Solution: choosing among point defects in crystals that contain molybdenum by change in volume per atom

Here the candidates are 10 point defects in crystals that contain molybdenum, and the target is a change in volume per atom of 1.1 % within 0.2 %. We compute it with PET-OMat-S+D3(BJ) in UPET 0.3.1 for one crystal at a time.

The table below lists the distance to the site's neighbours for each candidate, taken from earlier calculations.

```
candidate   crystal structure                                                                defect  mean distance to neighbours (Å)
WMo3Se2S6                  Pm                                                              8.33% Bi                           2.8618
W3MoSe4S4                P3m1                                            As-doped, cell of 36 atoms                           2.5660
WMo3Se6S2                  Cm                                            Bi-doped, cell of 24 atoms                           2.7644
MoSnS4                  P-6m2                                                                25% Cl                           2.8059
WMoSe4                  P-3m1                                            As-doped, cell of 36 atoms                           2.5621
WMoSe2S2                 P3m1  Cl-doped, −1.5% biaxial strain in the (0001) plane, cell of 24 atoms                           2.4556
Mo2TeSe3                 P3m1                                             P-doped, cell of 24 atoms                           2.4463
MoTeSe                  P-6m2                                            Br-doped, cell of 24 atoms                           2.6113
WMoSeS3                  P3m1                                                                25% Bi                           2.6597
W2Mo2TeSe7                 Cm                                            As-doped, cell of 48 atoms                           2.5726
```

Among point defects in crystals that contain molybdenum, a larger distance to the site's neighbours has so far mostly gone with a larger change in volume per atom. This guides the choice of the next candidate. For WMo3Se2S6 with 8.33% Bi, the first crystal we calculate, the change in volume per atom is 2.5 %. The value exceeds the target. Next is MoSnS4 with 25% Cl, with a smaller distance to the site's neighbours, namely 2.8059 Å. The calculation gives 2.5 %. The value exceeds the target, so Bi-doped WMo3Se6S2, with a smaller distance to the site's neighbours of 2.7644 Å, comes next and gives 4.9 %. For Bi-doped WMo3Se6S2 the rule of thumb fails, since its result lies further from the target. Other factors besides the distance to the site's neighbours matter, and the search continues. Since the value is too high, a crystal with a smaller distance to the site's neighbours comes next. That is As-doped WMoSe4, at 2.5621 Å, and it yields -0.2 %. Fitting a straight line to the last two results points to a distance to the site's neighbours of about 2.6137 Å. The nearest candidate left is Br-doped MoTeSe with 2.6113 Å, and we find 1.0 %. We have found the crystal we were looking for, after five runs.